# Finding the pressure that gives CaHfO3 (cubic perovskite) a chosen mean nearest-neighbour distance

Which pressure gives CaHfO3 (cubic perovskite) a mean nearest-neighbour distance of 2.184 Å, within 0.002 Å? This is found by calculation, with PBE in GPAW. The choice is restricted to 0, 3, 6, 9 and 12 GPa.

First run at 0 GPa: the result is 2.231 Å.

The value so far is too high. Since pressure usually brings the atoms closer together, the next setting is 3 GPa, on the side this points to. It gives 2.218 Å.

The last two runs, joined by a straight line, point to about 10.8 GPa. The run is made at 12 GPa, the nearest setting, and gives 2.185 Å.

That is within the tolerance, so the search ends here.

Each run is listed below in the order it was done.

| pressure (GPa) | mean nearest-neighbour distance (Å) |
|---|---|
| 0 | 2.231 |
| 3 | 2.218 |
| 12 | 2.185 |